Which biaxial strain in the (001) plane gives Sr2SnO4 (I4/mmm) the density we want

This search looks for the biaxial strain in the (001) plane that gives Sr2SnO4 (I4/mmm) a density of 5.581 g/cm³, within 0.010 g/cm³. All runs use PBE in VASP 6.6.1. Runs can only be done at the following settings: -1.5, -0.75, 0, +0.75 and +1.5 %.

The first run, at 0 %, gives 5.520 g/cm³. The value so far is too low. Since stretching a crystal usually lowers its density, the next setting to try is -1.5 %, and it gives 5.632 g/cm³. Drawing a straight line through the last two results puts the target near -0.82 %. We run the closest setting, -0.75 %, and get 5.576 g/cm³. The target of 5.581 g/cm³ is met within the tolerance, and the search ends here.